Using PBE in Quantum ESPRESSO 7.5, candidates from 11 crystals that contain nitrogen are calculated one after another until one has a density of 8.3 g/cm³, within 0.3 g/cm³.

Already available for all candidates is the mean atomic mass:

| candidate | structure | mean atomic mass (u) |
|---|---|---|
| ZrWN2 | Pmma | 75.8 |
| BN | wurtzite | 12.4 |
| Ta2VN3 | P-6m2 | 75.8 |
| Hf3Mo2N5 | Immm | 79.7 |
| Al2GaInN4 | P3m1 | 36.8 |
| Al3InN4 | Cmmm | 31.5 |
| TcN | Pm-3m | 55.5 |
| ZrTi2V2N5 | Immm | 35.9 |
| B2AsN | Cm | 27.6 |
| ScAlN2 | I4_1/amd | 25.0 |
| ScInAsN | P3m1 | 62.2 |

The choice is guided by earlier results for crystals that contain nitrogen: where the mean atomic mass is higher, the density is mostly higher as well.

First: ZrTi2V2N5, with a density of 6.1 g/cm³. Too low, so next is TcN, with its higher mean atomic mass (55.5 u). It comes out at 8.5 g/cm³. The match to 8.3 g/cm³ identifies this crystal as the one sought. Two runs were made in all.